Among 8 crystals of space group Pmn2_1, you look for a band gap of 2.316 eV, with a tolerance of 0.090 eV. The calculations run one by one in SIESTA with PBE. The table below lists the mean nearest-neighbour distance of each candidate, taken from earlier calculations.

| candidate | mean nearest-neighbour distance (Å) |
|---|---|
| AlGaO3 | 1.7629 |
| InAlN2 | 1.9698 |
| CoAgSi2 | 2.3647 |
| TiV2WO10 | 1.7525 |
| MgCu2SiSe4 | 2.3938 |
| CoCuSi2 | 2.3020 |
| Ca2SeSO6 | 1.8159 |
| CoNiSi2 | 2.2874 |

Among crystals of space group Pmn2_1, those with a larger mean nearest-neighbour distance mostly have a smaller band gap in earlier results, and this guides our choice.

1. First you compute CoNiSi2 and get 0.000 eV.
2. That is too low, so the next candidate has a smaller mean nearest-neighbour distance: AlGaO3, with 1.7629 Å. It gives 2.287 eV.

That matches the target of 2.316 eV, and the search ends after two runs.